Calculations with PBEsol in the unnamed code were made one candidate at a time to find which of 11 crystals that contain oxygen had a transverse speed of sound of 3.197 km/s, with a tolerance of 0.080 km/s. Already known for all candidates was the mean atomic mass, as shown in the following table.

| candidate | structure | mean atomic mass (u) |
|---|---|---|
| SrCd2O3 | Immm | 60.07 |
| YScO3 | R32 | 36.37 |
| Ti2N2O | Cmc2_1 | 27.95 |
| SrBiIO2 | Cmcm | 91.10 |
| Li2PbO2 | P2_12_12_1 | 50.62 |
| Ba2Cu2O3 | C2/m | 64.25 |
| CrReO4 | P-43m | 50.37 |
| Li2NbBiO6 | P4/m | 41.18 |
| NbVCO | P3m1 | 42.96 |
| MgRh2O4 | spinel | 42.02 |
| LaYNb2O8 | C2 | 45.13 |

Among crystals that contain oxygen, a higher mean atomic mass had mostly gone with a lower transverse speed of sound in earlier results. The choice of candidates followed this trend.

1. The search began with YScO3, which gave 3.902 km/s.
2. The value lay above the target. The next candidate therefore had a higher mean atomic mass: CrReO4, with 50.37 u, which gave 1.518 km/s.
3. By a linear estimate through the last two results, the target lay at a mean atomic mass of about 40.51 u. Of those not yet calculated, Li2NbBiO6, at 41.18 u, came closest. It gave 3.588 km/s.
4. A straight line through the two most recent results met the target at a mean atomic mass of about 42.92 u. Since NbVCO came nearest with 42.96 u, it was taken next and gave 4.263 km/s.
5. Against expectation, the result for NbVCO lay further from the target, showing that the mean atomic mass was not all that counted. Further candidates followed. As the value was above the target, LaYNb2O8 was calculated next, having a higher mean atomic mass, 45.13 u. It gave 3.200 km/s.

With this, the crystal in question had been found, and the search concluded.